To find the pressure that gives SiC (P6_3mc) a density of 3.348 g/cm³ within 0.006 g/cm³, I ran PBEsol calculations in Quantum ESPRESSO. The setup allows runs at 0, 3, 6 and 9 GPa and at no other settings.

Starting at 0 GPa gives 3.221 g/cm³. The value so far is too low. Since pressure raises the density, the next run was 3 GPa, which gave 3.264 g/cm³.

The last two runs give a linear estimate of about 8.9 GPa. The next run is at 9 GPa, the nearest setting, and gives 3.345 g/cm³. That is close enough to 3.348 g/cm³, so no further runs are needed.